## The maximum zone-centre phonon frequency without LO shift of crystals of space group Cm and the choice of one crystal to match a target

We searched among 12 crystals of space group Cm for one with a maximum zone-centre phonon frequency without LO shift of 622.0 cm⁻¹, within 20.0 cm⁻¹, calculating the maximum zone-centre phonon frequency without LO shift of one candidate at a time with MACE-MPA-0 in MACE. Before the search, we gathered the mean nearest-neighbour distance of each candidate from earlier calculations:

```
candidate    mean nearest-neighbour distance (Å)
Zn4B3SbO10                                  1.59
ZrHf2SiS8                                   2.37
HfFe5Ge2Sn2                                 2.54
Zr3Ti3WN7                                   2.14
Si5Ge3C2                                    2.11
In3Cu5O4                                    1.95
MgCo5O6                                     1.99
Mg2ZnCdSe4                                  2.56
Mg3Zn2CuO6                                  1.98
Zn3HgTeS3                                   2.44
ScAl3O6                                     1.88
Ge2Bi2S5                                    2.53
```

For crystals of space group Cm, earlier results indicated that a larger mean nearest-neighbour distance mostly went with a lower maximum zone-centre phonon frequency without LO shift. We used this to choose among the candidates. For the first candidate, MgCo5O6, the calculation gave 489.6 cm⁻¹. The value lay below the target, so the search moved to a smaller mean nearest-neighbour distance. For ScAl3O6, with 1.88 Å, the calculation gave 792.3 cm⁻¹. Drawing a straight line through the last two results, we estimated that the target lay at a mean nearest-neighbour distance of about 1.94 Å. The closest remaining candidate was In3Cu5O4 (1.95 Å), which gave 626.5 cm⁻¹. The value was close enough to 622.0 cm⁻¹, and the search stopped with this crystal.